### Finding the biaxial strain in the (001) plane at which SnO2 (rutile) reaches a target minimum direct gap

In this protocol the biaxial strain in the (001) plane is varied until the minimum direct gap of SnO2 (rutile), calculated with PBEsol in Quantum ESPRESSO, matches 0.900 eV within 0.010 eV. The setup permits computations at -0.75, 0, +0.75 and +1.5 %, and no further settings are included in the series.

We begin at 0 %, where the calculation yields 0.837 eV. Since the value is too low and a single point cannot indicate which way to proceed, a second run at +1.5 % follows. It gives 0.713 eV. Fitting a straight line to the last two results suggests a setting of about -0.76 %. The run at -0.75 %, which is closest to this estimate, gives 0.904 eV. Since this falls inside the tolerance, the search ends, after three runs in total.